### A search over crystals of space group Imm2 for a chosen value of volume per atom

Which of 16 crystals of space group Imm2 has a volume per atom of 35.3 Å³, to within 1.0 Å³? We calculate the volume per atom with r2SCAN in VASP, one candidate at a time.

The table below lists the mean atomic mass of each candidate, which is already known.

| candidate | mean atomic mass (u) |
|---|---|
| GaP | 50 |
| CeO2 | 57 |
| NbTe | 110 |
| YAl3N4 | 28 |
| CuSb | 93 |
| RuTe | 114 |
| Al2InN3 | 35 |
| Ga3AsP2 | 58 |
| Ga3Sb2P | 81 |
| ScAl3N4 | 23 |
| CdTe | 120 |
| Al3Sb2P | 59 |
| MgS | 28 |
| HgTe | 164 |
| Al2GaSb3 | 81 |
| TiO2 | 27 |

We let earlier results for crystals of space group Imm2 guide the choice. In those, a higher mean atomic mass mostly came with a larger volume per atom.

The first candidate is GaP, and its volume per atom comes out as 20.3 Å³. The result is below the target. We therefore try CdTe, with a higher mean atomic mass of 120 u, and obtain 35.2 Å³. This crystal meets the requirement, which completes the search.